The question here is which of 8 films with (110) faces that contain palladium reaches a net spin moment per atom of 1.145 μB, give or take 0.030 μB. We calculated the net spin moment per atom one candidate at a time, using r2SCAN in the unnamed plane-wave code. All crystal structures come from an earlier relaxation with PBEsol.

We start from the densities of states near the Fermi level of the candidates, which were calculated before:

```
candidate       crystal structure                    film  DOS within 0.2 eV of the Fermi level (states/eV per atom)
CoPd(110)                    Pmmm                   8.5 Å                                                      0.731
Ni6AuPd(110)                    –  8 Å, Au at the surface                                                      1.039
CoNiPd2(110)                 Pmm2                   8.5 Å                                                      0.929
NiPd(110)                       –  9 Å, Pd at the surface                                                      1.166
MnFePdSi(110)               F-43m                   8.2 Å                                                      0.556
Ni5Cu2Pd3(110)                  –  9 Å, Cu at the surface                                                      1.124
InNi6Pd(110)                    –  8 Å, In at the surface                                                      0.934
Ni6PdPt(110)                    –  8 Å, Pt at the surface                                                      1.015
```

Our choice was guided by earlier results for films with (110) faces that contain palladium, where those with a higher density of states near the Fermi level mostly have a smaller net spin moment per atom.

The first candidate is MnFePdSi(110), and its net spin moment per atom comes out as 1.371 μB. This is higher than we want, so we went to CoPd(110), whose density of states near the Fermi level of 0.731 states/eV per atom is higher. We get 1.139 μB. Since this is within the tolerance of the target, we can stop here.